The search covers 9 selenium-doped crystals. Target: a change in volume per atom of −0.919 %, within 0.060 %. Each run is one LDA calculation in the unnamed code for one candidate. Earlier calculations give the distance to the site's neighbours of each candidate:

```
candidate	crystal structure	defect	mean distance to neighbours (Å)
Al3Ga3Sb5As	Cm	Se-doped, cell of 24 atoms	2.58
Ga2BP3	Cc	Se-doped, cell of 36 atoms	2.12
BaPtP	P2_13	Se-doped, cell of 48 atoms	2.53
MgSnTeS	R3m	Se-doped, cell of 52 atoms	2.72
Al2AsP	P3m1	Se-doped, cell of 48 atoms	2.51
Ru2PS2Br	P2_1	Se-doped, cell of 24 atoms	2.44
Ga4PN3	P-43m	Se-doped, cell of 32 atoms	2.42
SrCuSO	Pm	Se-doped, cell of 32 atoms	2.25
Cs2Nb2I3Br3	Amm2	Se-doped, cell of 30 atoms	2.59
```

Among selenium-doped crystals, earlier results link distance to the site's neighbours and change in volume per atom: those with a larger distance to the site's neighbours mostly have a smaller change in volume per atom. This helps us pick.

We calculate Se-doped Cs2Nb2I3Br3 first. It gives −1.914 %. Too low. We move to a smaller distance to the site's neighbours and pick Se-doped BaPtP, whose distance to the site's neighbours is 2.53 Å. This gives 0.722 %. A straight line through the last two results puts the target at a distance to the site's neighbours of about 2.57 Å. Of the remaining candidates, Se-doped Al3Ga3Sb5As comes nearest (2.58 Å). It gives −0.891 %. The result is within the tolerance of the target. We have found the crystal.